The shear strain between [010] and [100] at which ZrO2 (P2_1/c) reaches a target mean nearest-neighbour distance

At which shear strain between [010] and [100] does ZrO2 (P2_1/c) have a mean nearest-neighbour distance of 2.1064 Å, within 0.0008 Å? We answer this question with rigid-ion Morse calculations in LAMMPS 22 Jul 2025. For this question, the available settings are 0, +1.5, +3 and +4.5 %, and we cannot compute any values in between.

At +4.5 %, our first run yields 2.0934 Å.

I start at one end of the range, and the result falls short. This leaves settings on one side only. With +3 %, the value becomes 2.1001 Å.

A straight line through the last two runs reaches the target at about +1.6 %. The nearest available setting is +1.5 %, which gives 2.1069 Å.

This lies within the tolerance of the target, so the search ends after three runs.